The lattice parameter c of Ti8Si5Ge3 (Cm) is calculated at several values of pressure with revTPSS in VASP 6.6.1, until it reaches 6.5380 Å to within 0.0080 Å. The settings open to calculation are limited to 0, 2, 4 and 8 GPa.

The first run, at 2 GPa, gives 6.5207 Å.
At this stage the result is too low. It is known that pressure usually shortens the lattice parameters, so the search moved to 0 GPa, which gave 6.5582 Å.
The search stops here with no setting inside the tolerance. Between the neighbouring settings 0 GPa and 2 GPa the result passes 6.5380 Å, and a straight line through the two results reaches it at roughly 1.1 GPa. The closest actual result is that of 2 GPa, 6.5207 Å.